Fermi velocity of SiSn (I-4m2) as a function of pressure

We search for the pressure that brings the Fermi velocity of SiSn (I-4m2) to 12.741 ×10⁵ m/s ± 0.020 ×10⁵ m/s, using LDA in SIESTA. Runs are restricted to 0, 2, 4 and 6 GPa, with no intermediate settings possible.

At 4 GPa, the first calculation yields 12.869 ×10⁵ m/s. With the value too high and only one point so far, the next calculation is placed at 6 GPa, which yields 12.996 ×10⁵ m/s. A straight line through the two latest results crosses the target at roughly 2.0 GPa. With 2 GPa as the nearest available setting, the run gives 12.727 ×10⁵ m/s. With the result this close to 12.741 ×10⁵ m/s, within the tolerance, no further runs are needed. The search took three runs.